The question here is at which pressure the shortest interatomic distance of Ti2C (Fd-3m) reaches 2.068 Å, within 0.001 Å. I answered it with PBEsol calculations in the unnamed plane-wave code. The set of possible settings is -1, 0, 0.3, 0.7, 1.5, 3, 5, 7.5 and 10 GPa, and no others can be run.

I started at 0 GPa. This gives 2.088 Å. So far the result is too high. Since pressure usually brings the atoms closer together, the next setting should be 1.5 GPa. The run with 1.5 GPa gives 2.084 Å. The last two runs define a straight line. This line reaches the target at roughly 7.50 GPa. The run at the nearest setting, 7.5 GPa, gives 2.068 Å. The target of 2.068 Å is met within the tolerance. The search took three runs.